At which share of Te replaced by Se does the lattice parameter a of BiSbTe3 (R3m) come to 4.328 Å, within 0.010 Å? This is determined with PBE+D3(BJ) in the unnamed plane-wave code. Computations were restricted to 0, 33.3, 66.7 and 100 %.

We start at 33.3 %, which gives 4.253 Å. This falls short of the target, and a single point does not show which way to move. A run at 100 % gives 4.084 Å.

From a straight line through the last two results, the target lies at about 4 %. We run at 0 %, the nearest setting available, and obtain 4.328 Å. The target of 4.328 Å is thus met within tolerance, after three runs.